# Matching a target volume per atom within a set of crystals that contain lead

Calculations with r2SCAN+rVV10, performed in the unnamed plane-wave code for one candidate at a time, are used to find which of 11 crystals that contain lead has a volume per atom of 15.1 Å³ to within 0.8 Å³. The candidates are listed below together with their mean atomic mass, which is known beforehand.

| candidate | structure | mean atomic mass (u) |
|---|---|---|
| Zr2Pb3O7 | I4/mmm | 76.3 |
| BaNb2Al2Pb3O12 | I4mm | 59.5 |
| ZnSiPbSe4 | I-4 | 88.1 |
| Ga8Pb3 | Immm | 107.2 |
| Ba2TiPbO6 | Amm2 | 62.6 |
| HfPbO4 | I4_1md | 74.9 |
| Pb7SeS6 | C2/m | 123.0 |
| SnPb5Se2S4 | Cmmm | 120.1 |
| Lu2Pb2O7 | C2/m | 79.7 |
| HgSnPb4Te6 | P-3m1 | 159.5 |
| PbI2 | CdI2 type | 153.7 |

Earlier results for crystals that contain lead show that those with a higher mean atomic mass mostly have a larger volume per atom. This guides the choice of candidates.

The search begins with Ga8Pb3, which gives 22.1 Å³. The value is above the target. A lower mean atomic mass is therefore sought, and Lu2Pb2O7 (79.7 u) is calculated next, giving 16.4 Å³. A straight line through the last two results puts the target at a mean atomic mass of about 73.4 u. Of the remaining candidates, HfPbO4 comes closest, at 74.9 u, and gives 13.2 Å³. The value is below the target. A higher mean atomic mass is therefore sought, and Zr2Pb3O7 (76.3 u) is calculated next, giving 15.0 Å³. It is thus the crystal that was sought, and the search ends here.